Target: density of AgInTe2 (I-42d) equal to 5.85 g/cm³ (tolerance 0.03 g/cm³). Varied: pressure. Method: HSE06, VASP. Runs exist for 0, 1, 2, 3 and 4 GPa only. Other settings are not covered.

At 0 GPa, the first calculation yields 5.80 g/cm³. The current value is too low. Since pressure raises the density, the next setting is 2 GPa, which gives 6.07 g/cm³. Since the target is bracketed by 0 GPa and 2 GPa, 1 GPa is tried next. It gives 5.94 g/cm³. The search ends without a match. The target 5.85 g/cm³ lies between the results for the adjacent settings 0 GPa and 1 GPa, and both are outside the tolerance. 0 GPa comes closest (5.80 g/cm³). A straight line between the two results gives about 0.4 GPa.